This entry searches 10 crystals that contain aluminium for a band gap of 2.40 eV within 0.20 eV. Each candidate is calculated in turn with PBE+D4 in VASP. Before these calculations, all structures had been relaxed with PBEsol. The mean atomic mass is already known for each candidate:

```
candidate  structure  mean atomic mass (u)
Al2GaInO6         Cm                  33.5
AlBBiAs          R3m                  80.4
MgZnAl4O8      F-43m                  23.3
Al2Ga           C2/c                  41.2
MgAl4HgO8      F-43m                  32.9
Li2AlAg        F-43m                  37.2
MgAl2Cu         Cmcm                  35.5
Al2O3           C2/m                  20.4
GaAlAs2         P3m1                  61.6
GaAl3N4           Pm                  25.8
```

The candidates are crystals that contain aluminium. Earlier results for crystals that contain aluminium indicate that a higher mean atomic mass mostly comes with a smaller band gap, and this guides which candidate is tried. The search begins with Al2O3, whose band gap comes out at 4.62 eV. The result exceeds the target. Next is Al2Ga, whose mean atomic mass is higher at 41.2 u, and it gives 0.00 eV. Drawing a straight line through the last two results gives a mean atomic mass near 30.4 u. MgAl4HgO8, with 32.9 u, is the closest left and gives 2.50 eV. This crystal is the one sought, and the search ends after three runs.